Screening films with (100) faces by minimum direct gap

Using LDA in the unnamed plane-wave code, I calculate the minimum direct gap of one candidate at a time until one of 12 films with (100) faces reaches 1.61 eV, within 0.10 eV. The following table lists the mean nearest-neighbour distance for every candidate, as known from earlier calculations.

```
candidate       crystal structure    film  mean nearest-neighbour distance (Å)
CeO2(100)                I4_1/amd   6.4 Å                                 2.12
Bi2SeO2(100)               I4/mmm   7.7 Å                                 2.29
Sr2ZrTiO6(100)               I4/m  11.1 Å                                 2.03
SiO2(100)                  rutile   8.4 Å                                 1.72
Si2Ge3C(100)                 Imm2   3.6 Å                                 1.99
Al2GaInN4(100)                I-4   9.0 Å                                 1.85
Te5Se(100)                     C2  11.8 Å                                 2.72
Sr2HfSnO6(100)               I4/m  11.3 Å                                 2.10
In4Se3(100)                  Pnnm  12.1 Å                                 2.73
HfO2(100)                P4_2/nmc   7.1 Å                                 1.99
Sc2SeS2(100)                I-4m2   7.5 Å                                 2.45
Y4Te4SeS(100)                Imm2   8.9 Å                                 2.79
```

I choose the next candidate using a trend from earlier results: in films with (100) faces, a larger mean nearest-neighbour distance mostly comes with a smaller minimum direct gap. The first candidate is Sc2SeS2(100). Its minimum direct gap comes out as 0.42 eV. To bring the value up, I go to a crystal with a smaller mean nearest-neighbour distance: CeO2(100) (2.12 Å). It gives 1.68 eV. That matches the target of 1.61 eV, and I stop after two runs.